**Which of the crystals that contain silver has the required effective electron mass**

The aim is to find, among 14 crystals that contain silver, one with an effective electron mass of 0.20 mₑ to within 0.02 mₑ. Each candidate was calculated in turn with r2SCAN in VASP 6.6.1.

The table gives the minimum direct gap of each candidate, taken from earlier calculations.

| candidate | structure | minimum direct gap (eV) |
|---|---|---|
| Al2CuAgO4 | P-6m2 | 2.3 |
| Li3AgSe2 | R-3m | 2.0 |
| NaAgBr2 | P3m1 | 2.3 |
| YAg3Br6 | Fm-3m | 1.2 |
| CdCuAgSiTe4 | I-4 | 0.6 |
| ScInAg2S4 | P2/m | 1.8 |
| AgPO3 | R-3 | 1.6 |
| ZnAg2SiS4 | I-42m | 1.8 |
| Cu2AgBr3 | Cmcm | 1.1 |
| Ag2GePbO4 | P-6m2 | 1.4 |
| Cs3AgGe4 | Pmmn | 1.5 |
| AgGeBO4 | I-4 | 2.6 |
| TlAg3Se2 | C2/m | 0.7 |
| ScAgS2 | P3m1 | 2.3 |

The choice is guided by earlier results for crystals that contain silver: in these, a larger minimum direct gap usually comes with a larger effective electron mass. First up is Ag2GePbO4: its effective electron mass comes out at 0.54 mₑ. The value is too high, so the next candidate, CdCuAgSiTe4, has a smaller minimum direct gap (0.6 eV). It yields 0.08 mₑ. A straight line through the last two results puts the target at a minimum direct gap of about 0.8 eV. Of those left, TlAg3Se2 comes nearest (0.7 eV), and it gives 0.33 mₑ. The closest result was 0.08 mₑ, obtained for CdCuAgSiTe4. That is not close enough, as the results and the guiding rule indicate a minimum direct gap between 0.6 eV and 0.7 eV, and no candidate left untried lies in that range. The search therefore closes without a result.